**Search over strain along [100] under uniaxial stress for a target density of CoNiPt2 (Cm)**

The strain along [100] under uniaxial stress giving a density of 16.373 g/cm³ ± 0.004 g/cm³ for CoNiPt2 (Cm) is sought. Runs are made with PBEsol in VASP. Runs are possible only at the following settings: -1.5, -1, -0.5 and 0 %.

The search begins at -1 %, which gives 16.404 g/cm³.

Result so far: too high. It is known that stretching a crystal usually lowers its density. Accordingly, -0.5 % was run next and gave 16.375 g/cm³. The value is within the tolerance, and the search was stopped here, after two runs.